We want the biaxial strain in its plane at which TlI (single layer) has an electron affinity of 2.409 eV, within 0.007 eV. To find it, runs are made with PBE in GPAW 26.7.0. The calculations use structures that had previously been relaxed with r2SCAN. Runs are possible at 0, +1.5, +3 and +4.5 % and at no other settings.

We begin at 0 %, which gives 2.301 eV.

With the first run already at an end of the range and its value too low, there was just one direction left to go. Moving that way to +1.5 % gave 2.348 eV.

A linear estimate from the last two runs puts the target at roughly +3.4 %. We therefore run at +3 %, the closest available setting, and obtain 2.396 eV.

The last step helped but did not reach the target. The next run, further along at +4.5 %, gives 2.432 eV.

Since +3 % and +4.5 % are adjacent settings whose results lie on opposite sides of 2.409 eV, and neither is close enough, no setting satisfies the tolerance. The best available is +3 %, which gives 2.396 eV. Linear interpolation suggests the target would lie at about +3.5 %.